### Biaxial strain in the (10-10) plane as a means to set the band gap of AlH3 (R-3c)

This section finds the biaxial strain in the (10-10) plane at which AlH3 (R-3c) has a band gap of 2.469 eV, within 0.010 eV. The runs use PBEsol in VASP. Runs are available only at -2.25, -1.5, -0.75 and 0 %.

The first setting is 0 %. It gives 2.400 eV. The opening run used the extreme setting at one end. Its result was too low. So the search moves inward to -1.5 %. This gives 2.544 eV.

A straight line through the last two points crosses the target at about -0.72 %. The run at -0.75 %, the nearest setting, gives 2.467 eV. That is within the tolerance, so no further run is needed.